The aim was to find the pressure that brings the density of CoSb6Te2 (P-62m) to 8.18 g/cm³, within a tolerance of 0.03 g/cm³, on the basis of LDA calculations carried out in the unnamed plane-wave code. Runs can be carried out only at 0, 1, 2, 3 and 4 GPa, with no intermediate settings.

Starting at 2 GPa, we obtain 7.95 g/cm³. So far the value is too low. It is known that pressure raises the density, and the search therefore continues with 4 GPa, for which we obtain 8.18 g/cm³. The value is within the tolerance, which ends the search.